Which of 13 crystals of space group C2/c has a band gap of 4.811 eV, within 0.300 eV? To find out, we calculate the band gap with GLLB-SC in GPAW 26.7.0 for one candidate after another. All crystal structures were first relaxed with r2SCAN, and the calculations were then done on those structures.

Before the search, we already know the mean atomic mass of each candidate, as listed below.

| candidate | mean atomic mass (u) |
|---|---|
| CaZnSi2O6 | 25.8 |
| CaC2 | 21.4 |
| CO2 | 14.7 |
| YIn2N3 | 60.1 |
| GeO2 | 34.9 |
| SiO2 | 20.0 |
| SnO2 | 50.2 |
| V2O5 | 26.0 |
| Ta2O5 | 63.1 |
| BaSe2 | 98.4 |
| Cd2As3I | 96.1 |
| Nb2O5 | 38.0 |
| Ag2PbO2 | 91.0 |

For crystals of space group C2/c, earlier results suggest that a higher mean atomic mass usually comes with a smaller band gap, and the search follows this. We start with SiO2. Its band gap is 10.089 eV. The value is too high, which points to a higher mean atomic mass. The next choice, YIn2N3 at 60.1 u, yields 1.819 eV. A straight line through the last two results puts the target at a mean atomic mass of about 45.6 u. Of the remaining candidates, SnO2 comes nearest (50.2 u), and it gives 3.423 eV. A straight line through the two latest results meets the target at a mean atomic mass of about 41.6 u, so the next candidate is Nb2O5, at 38.0 u. It yields 4.946 eV. This crystal meets the target of 4.811 eV, and the search stops after four runs.